## Finding the biaxial strain in the (001) plane that gives W2MoO9 (Cmmm) a chosen strain normal to the plane

The goal is a strain normal to the plane of 0.20 % for W2MoO9 (Cmmm), with a tolerance of 0.02 %. We vary the biaxial strain in the (001) plane and calculate each case with PBEsol in VASP 6.6.1. Runs can only be made at -1.6, -0.8, +0.8 and +1.6 %.

We start at +0.8 %. The result is −0.09 %. Here the result is too low. Since a crystal that is stretched in a plane usually gets thinner across it, we can tell where to look rather than guess. The next run uses −1.6 %, and it yields 0.19 %. That value is near enough to the target, so we stop after two runs.